Which of 13 crystals of space group P-4m2 has an elastic constant C33 of 117 GPa, within 10 GPa? We calculate the elastic constant C33 one candidate at a time with PET-OMAD-S in UPET. Below, each candidate is given with its volume per atom from prior calculations.

```
candidate   volume per atom (Å³)
HgCdTe2                     34.4
Pt2PbTeS2                   23.9
Ga2PN                       15.4
GaIn3As2N2                  20.0
CdZnS2                      21.8
GaBSb2                      22.7
MoSiC2                      11.5
YGaN2                       14.4
AlInP2                      22.8
GaIn3As2P2                  25.4
TaSiC2                      12.2
Ni2NF                       10.0
Ti2ZnCuSi4                  13.6
```

For crystals of space group P-4m2, a lower elastic constant C33 has mostly been found together with a larger volume per atom, and the selection relies on this.

1. The search begins with Ga2PN. Its calculated elastic constant C33 is 166 GPa.
2. This is too high, so a crystal with a larger volume per atom follows: GaIn3As2N2, with 20.0 Å³. It gives 115 GPa.

No further candidates need to be examined, since this crystal meets the tolerance.